## The volume per atom of crystals of space group Cm that contain sulfur and the selection of a candidate

This section seeks, among 9 crystals of space group Cm that contain sulfur, one whose volume per atom is 24.7 Å³ within 0.3 Å³. Each candidate is calculated in turn with PBE in GPAW.

Already known for all candidates, the mean atomic mass is collected in the table below.

```
candidate    mean atomic mass (u)
RbAgAu6S4                     125
CuAu2TeS3I                    101
SnPb2SeS2                     113
In4Se2SCl                      86
Zn6TeSO4                       51
BaPbBiSbS6                     87
Pb2SeS                        131
Sn4TeSe2S5                     77
Cu2AgTeS3Cl                    62
```

As earlier results for crystals of space group Cm that contain sulfur show, those with a higher mean atomic mass tend to have a larger volume per atom, which serves as a guide in choosing candidates.

With In4Se2SCl as the first candidate, the result is 29.1 Å³.

The result is too high, so the next candidate should have a lower mean atomic mass: Cu2AgTeS3Cl, at 62 u, which gives 22.2 Å³.

The last two results, joined by a straight line, point to a mean atomic mass of about 71 u. With 77 u, Sn4TeSe2S5 comes closest of the remaining candidates. Its result is 26.6 Å³.

Taken together, the three runs narrow the expected mean atomic mass of the wanted crystal to the range between 62 u and 77 u, with 24.7 Å³ as the aim. None of the candidates not yet tried lies in that range, so the search stops here. The closest value obtained was 26.6 Å³, for Sn4TeSe2S5.